### Finding a prescribed band gap within crystals with the wurtzite structure

We look among 15 crystals with the wurtzite structure for one with a band gap of 0.61 eV, within 0.09 eV. The candidates are calculated one after the other with PBE, using Elk. The crystal structures had been relaxed beforehand with another method, r2SCAN. As a guide, the table below shows the mean atomic mass of each candidate, known beforehand.

| candidate | mean atomic mass (u) |
|---|---|
| GaP | 50.3 |
| InAs | 94.9 |
| SiGe | 50.4 |
| BP | 20.9 |
| CdSe | 95.7 |
| ZnS | 48.7 |
| AlN | 20.5 |
| WN | 98.9 |
| ZnO | 40.7 |
| GaN | 41.9 |
| AlP | 29.0 |
| CdO | 64.2 |
| BAs | 42.9 |
| InP | 72.9 |
| InN | 64.4 |

The choice is guided by earlier results for crystals with the wurtzite structure, in which those with a higher mean atomic mass mostly have a smaller band gap. Starting with ZnS, we obtain a band gap of 2.21 eV. As the result lies above the target, the next choice is InAs, with a higher mean atomic mass of 94.9 u. It gives 0.00 eV. The last two results, taken on a straight line, point to a mean atomic mass of about 82.1 u. We therefore take InP, whose mean atomic mass of 72.9 u is nearest, and obtain 0.65 eV. The result fits the target, so this is the crystal in question. In all, three runs were made.